Dependence of the mean nearest-neighbour distance of MgHgSe2 (R3m) on biaxial strain in the (0001) plane

A target mean nearest-neighbour distance of 2.618 Å, with a tolerance of 0.001 Å, is set for MgHgSe2 (R3m). The required biaxial strain in the (0001) plane is located by calculations with PBE in Quantum ESPRESSO 7.5. The available settings are limited to -1.6, -0.8, 0, +0.8 and +1.6 %.

The first run, at −0.8 %, gives 2.626 Å.

Because stretching a crystal usually moves its atoms apart, and the value so far is too high, the search was moved to −1.6 %. A value of 2.618 Å was found.

The result is close enough to 2.618 Å, so the search is ended. In total, two runs were made.